The task is to find a strain along [010] under uniaxial stress for Si2Ge9Sn (Cm). At that strain along [010] under uniaxial stress, the mean nearest-neighbour distance should be 2.4438 Å, within 0.0010 Å. Calculations with r2SCAN in VASP 6.6.1 answer this. The settings at which a calculation may be performed are restricted to 0, +1.5, +3 and +4.5 %.

The first result is 2.4505 Å. It comes from the run at +3 %.
So far the result was too high. It is known that stretching a crystal usually moves its atoms apart. That pointed to +1.5 % as the next setting. The run gave 2.4467 Å.
A linear estimate puts the target near +0.4 %. The nearest setting available is 0 %. There the result is 2.4412 Å.
The search ends without a match. 0 % and +1.5 % are neighbouring settings. Their results bracket 2.4438 Å. Both miss the tolerance. 0 % comes closest, with 2.4412 Å. Linear interpolation puts the target at about +0.7 %.